Searching crystals of space group R-3m that contain oxygen for a wanted density

Here we search among 12 crystals of space group R-3m that contain oxygen for one with a density of 9.9 g/cm³, within 0.2 g/cm³. Each candidate is calculated in turn with PBEsol in VASP. Each candidate comes with a known mean atomic mass, as listed below.

```
candidate  mean atomic mass (u)
Ba2HfNbO6                    64
K2ZnS2O6                     28
In3AgO2                      81
KScO2                        29
ScTaS2O2                     54
Zr2HfGeO8                    47
NiPtO2                       71
PrZnPO                       63
Li2VCo3O8                    26
Ca3Ta2O8                     47
K2Sn2O3                      52
Pd3Bi2O2                    110
```

Within crystals of space group R-3m that contain oxygen, earlier results show the mean atomic masses and densities mostly rising together, with a higher mean atomic mass usually meaning a higher density. This is what guides our choice.

PrZnPO goes first, with a density of 6.2 g/cm³.

That is too low, so next comes a crystal with a higher mean atomic mass: In3AgO2, whose mean atomic mass is 81 u. It gives 6.4 g/cm³.

Too low, so we move to a higher mean atomic mass and try Pd3Bi2O2 (110 u). Its result is 9.8 g/cm³.

The value agrees with the target within the tolerance, and the search is complete after three runs.